Here we have 12 crystals of space group Pm-3m, and we want the one whose bulk modulus is 153 GPa, give or take 8 GPa. The bulk modulus of each candidate gets calculated with PBE in VASP, one after the other. Earlier calculations have the volume per atom for all the candidates, listed below.

\begin{tabular}{lr}
\hline
candidate & volume per atom (Å³) \\
\hline
CdNi3C & 11.6 \\
CaSn3Se4 & 27.5 \\
ZnCd3N & 19.9 \\
Sc3CdC & 19.1 \\
K3TlCl4 & 33.1 \\
Sc3HfN4 & 11.5 \\
Ba4TeSe3 & 38.8 \\
Na4ICl3 & 26.3 \\
Zr3InN4 & 12.5 \\
AlIn3N4 & 12.1 \\
CaB6 & 10.2 \\
Sc3SnB & 20.2 \\
\hline
\end{tabular}

Earlier results for crystals of space group Pm-3m show that those with a larger volume per atom mostly have a lower bulk modulus, so we use that to choose. First up is ZnCd3N, at 60 GPa. This undershoots. The search turns to CaB6, whose volume per atom is smaller at 10.2 Å³. The result is 150 GPa. That matches 153 GPa, so the search ends here after two runs.